Here we look for a pressure that brings the band gap of CaMg2As2 (P-3m1) to 1.83 eV. The tolerance is 0.01 eV. The runs use LAK in VASP 6.6.1. Keep the available settings in mind. They are 0, 1, 2, 3 and 4 GPa, and nothing in between.

At 0 GPa, the first run gives 1.92 eV.

The first run sat at one end of the settings, and the value was too high. There is nowhere to go but the other way. So the next run uses 1 GPa, which gives 1.89 eV.

A straight line through the last two points meets the target at roughly 3.0 GPa. So we try 3 GPa next. The result is 1.85 eV.

The linear estimate from the last two runs is about 4.0 GPa. The nearest setting is 4 GPa. There we get 1.83 eV.

This is close enough to the target of 1.83 eV, and we stop after four runs.

For reference, the table collects every run described so far. They appear in the order they were made.

| pressure (GPa) | band gap (eV) |
|---|---|
| 0 | 1.92 |
| 1 | 1.89 |
| 3 | 1.85 |
| 4 | 1.83 |